### Volume per atom of CaCoNiP2 (I-4m2) as a function of strain along [001] under uniaxial stress

Calculations with CHGNet 0.3.0 in the chgnet package are used to find the strain along [001] under uniaxial stress at which the volume per atom of CaCoNiP2 (I-4m2) comes to 14.144 Å³, allowing a deviation of 0.006 Å³. Calculations can be performed only at the following settings: 0, +1.2, +2.4 and +3.6 %.

The initial run is made at 0 %. It gives 14.129 Å³.

At this stage the result is too low. It is known that stretching a crystal usually gives it more volume, and the search therefore moves to +2.4 %, where the value is 14.198 Å³.

With the target between the values found at 0 % and +2.4 %, the search continues at +1.2 %, which gives 14.145 Å³.

The result is thus close enough to the target, and the search is complete after three runs.